## The biaxial strain in the (001) plane at which Ga2Fe3Co3C (P4mm) reaches a given strain normal to the plane

To find the biaxial strain in the (001) plane at which Ga2Fe3Co3C (P4mm) has a strain normal to the plane of 0.99 % (within 0.10 %), calculations were run with PET-OMat-S using UPET 0.3.1. Within this data set, results can only be looked up at -1, -0.5, +0.5 and +1 %.

At +0.5 %, the first calculation gives -0.59 %.

At this point the value is too low. The search continues on the side given by the fact that a crystal that is stretched in a plane usually gets thinner across it, which leads to -1 % and a result of 1.32 %.

The target lies between the results at -1 % and +0.5 %, so the next run is at -0.5 %, between the two. It gives 0.61 %.

The search stops here without a setting that fits. The neighbouring settings -1 % and -0.5 % give results on both sides of 0.99 %, but both are outside the tolerance. The closer of the two is -1 %, with 1.32 %. A straight line between them suggests about -0.77 % as the point where the target would be met.